Determination of the pressure at which GeO2 (rutile) attains a target density

The pressure at which the density of GeO2 (rutile) reaches 6.070 g/cm³, within 0.020 g/cm³, was sought by calculations at the MACE-MPA-0 level with MACE 0.3.16. For this search, computations are limited to the settings 0, 4, 8, 12 and 16 GPa.

A first calculation was made at 0 GPa, yielding 5.953 g/cm³. A value that is too low has been obtained up to this point. Since pressure raises the density, the setting 8 GPa is selected next, and the result is 6.174 g/cm³.

Drawing a straight line through the last two points yields about 4.2 GPa for the target. The next run was therefore performed at 4 GPa, giving 6.068 g/cm³. This lies within the tolerance, and the search is ended.